Search over share of S replaced by Se for a chosen band gap of TaCu3S4 (P-43m)

r2SCAN calculations in GPAW 26.7.0 are used to find the share of S replaced by Se at which TaCu3S4 (P-43m) has a band gap of 1.98 eV, to within 0.02 eV. The available settings are 0, 25, 50, 75 and 100 %, and no runs can be made at other values.

The first run, at 50 %, gives 1.88 eV. This is too low, but one point gives no direction. Trying 0 %, which gives 2.09 eV. Drawing a straight line through the last two results gives about 26 %. 25 % is the nearest setting and yields 1.98 eV. That lies close enough to the target of 1.98 eV, and the search stops here after three runs.